## On the biaxial strain in the (100) plane required for a given electronic permittivity of Si5GeN8 (I-4)

The aim is to find the biaxial strain in the (100) plane at which the electronic permittivity of Si5GeN8 (I-4) equals 4.56, within a tolerance of 0.01. The calculations use r2SCAN+D3(BJ)-ATM in the unnamed plane-wave code. Prior to these calculations, all structures were relaxed with r2SCAN. The set of settings at which calculations were possible is limited to 0, +1.5, +3 and +4.5 %.

Calculated at 0 %, the value is 4.52.

A value that is too low at an extreme setting leaves only one direction open. Accordingly, +1.5 % was examined next, and it gave 4.56.

Since this agrees with the target of 4.56 to within the tolerance, the search concludes after two runs.